The longitudinal speed of sound of SiC (zinc blende) is to be brought to 6.4 km/s, within 0.2 km/s, by choosing the share of Si replaced by Sn. Calculations use PET-OMAD-S in UPET. Only the settings 0, 25, 50, 75 and 100 % are available for calculation.

The search starts at 25 %, which gives 9.2 km/s.

The value lies too high. To find which way to go, the next run is at 0 %, and it gives 11.7 km/s.

The last two runs, joined by a straight line, point to about 53 %. The closest available setting, 50 %, gives 7.4 km/s.

The direction was right, but the step was short. At 75 %, further on, the result is 6.5 km/s.

This is within the tolerance. The search is complete.